## Tuning HfTa4NbC6 (P3m1) to a wanted volume per atom by varying the strain along [11-20] under uniaxial stress

We want the strain along [11-20] under uniaxial stress at which HfTa4NbC6 (P3m1) has a volume per atom of 11.09 Å³, give or take 0.01 Å³. The runs below use PBEsol in VASP. The choice is limited to -2.4, -1.2, 0, +1.2 and +2.4 %, so any answer has to be one of those.

I started at 0 %, which gives 11.16 Å³.

At this point the result is too high. The physics helps here: stretching a crystal usually gives it more volume. So -1.2 % is the sensible next step, and it returns 11.09 Å³. That is within the tolerance, so the search stops here.